**Screening crystals of space group I-42d for a given band gap**

To find which of 14 crystals of space group I-42d has a band gap of 1.54 eV within 0.09 eV, we run PBEsol calculations in GPAW 26.7.0, one candidate at a time. We used crystal structures relaxed earlier with r2SCAN.

Each candidate's mean atomic mass is known in advance, as the following table shows.

```
candidate	mean atomic mass (u)
ZnGeP2	50
CdGeAs2	84
BeGeAs2	58
GaAlP2	40
GaAgTe2	108
Sn3Pb	141
LiAlTe2	72
BeSiAs2	47
InSn3	118
LiInSe2	70
Ga2SnTe	96
BeSiN2	16
ZnSnAs2	83
AlAgSe2	73
```

For crystals of space group I-42d, a higher mean atomic mass has mostly gone along with a smaller band gap in earlier results. That trend guides which candidate to try. First up is BeSiAs2, which gives 0.95 eV. Too low, so a lower mean atomic mass is called for. The next choice is GaAlP2, at 40 u, and it yields 1.53 eV. This is the crystal we were looking for, so the search stops here.